## Search among crystals of four elements for a target minimum direct gap

Which of 10 crystals of four elements has a minimum direct gap of 0.59 eV, within 0.10 eV? Candidates are calculated one at a time with r2SCAN in GPAW 26.7.0. We list the formation energy of the candidates in the table below. The values are taken from earlier calculations.

```json
[
  {"candidate": "YScIn2N4 (C2/m)", "formation energy (eV/atom)": -0.979},
  {"candidate": "BaSn2PbO6 (Pmm2)", "formation energy (eV/atom)": -2.008},
  {"candidate": "Cs2LiLuCl6 (Fm-3m)", "formation energy (eV/atom)": -2.446},
  {"candidate": "HfSiSn2O8 (R3m)", "formation energy (eV/atom)": -2.219},
  {"candidate": "Ti4Pb2O9F2 (C2/m)", "formation energy (eV/atom)": -2.951},
  {"candidate": "Y3ScAl2N6 (Pmmm)", "formation energy (eV/atom)": -1.466},
  {"candidate": "Zn6Te4SeS (C222)", "formation energy (eV/atom)": -0.657},
  {"candidate": "Al2In4SbP5 (Cm)", "formation energy (eV/atom)": -0.395},
  {"candidate": "BaSr2Ti3O9 (P4/mmm)", "formation energy (eV/atom)": -3.411},
  {"candidate": "CdSnPbCl6 (P312)", "formation energy (eV/atom)": -1.230}
]
```

Among crystals of four elements, a higher formation energy mostly goes with a smaller minimum direct gap. This is known from earlier results. We use it to choose the next candidate.

Candidate 1 is BaSn2PbO6. Its minimum direct gap is 2.50 eV. Since the value is too high, YScIn2N4 is taken next for its higher formation energy of -0.979 eV/atom. The result is 2.41 eV. This result is too high, so the next candidate should have a higher formation energy. It is Al2In4SbP5, with a formation energy of -0.395 eV/atom, and gives 0.52 eV. The crystal therefore meets the target. No further candidates were examined.